**Search among crystals of space group Cm for a given effective electron mass**

Target: an effective electron mass of 0.512 mₑ within 0.020 mₑ. Candidates: 13 crystals of space group Cm. Calculations: r2SCAN, VASP 6.6.1, one at a time. The band gap of each candidate is known from earlier calculations:

```
candidate     band gap (eV)
Al4GaB3As8              0.8
Ti3N2O3                 2.0
Sc2Al3InN6              2.2
Y2ScInN4                1.4
Y2SiSnO7                4.4
Ga5As4P                 1.2
Y3Sc2Ga3N8              1.8
Na2ZnSnSe3S             0.8
Ge2PbTe2Se              0.6
AlGa3InSbAs4            0.6
AlGaIn3AsP4             1.3
ZrSi2GeO8               4.4
Y7AlN8                  1.6
```

Among crystals of space group Cm, a larger band gap has mostly gone with a larger effective electron mass in earlier results. The choice of candidate follows this trend. Run 1, Na2ZnSnSe3S: 0.211 mₑ. The result falls short of the target. Next: Sc2Al3InN6, whose band gap is larger (2.2 eV). Result: 0.606 mₑ. Linear estimate from the last two results: band gap about 1.9 eV. Closest remaining candidate: Y3Sc2Ga3N8, at 1.8 eV. Result: 0.627 mₑ. Against the rule of thumb, Y3Sc2Ga3N8 moved the result away from the target. Band gap alone does not decide, and the search goes on. Since the last result is too high, the next candidate has a smaller band gap: Ga5As4P, at 1.2 eV, giving 0.066 mₑ. Estimate (straight line, last two results): band gap of 1.7 eV. Remaining candidate closest to it: Y7AlN8, 1.6 eV. Result: 0.520 mₑ. The result matches the target 0.512 mₑ, so this is the crystal looked for. The search stops after five runs.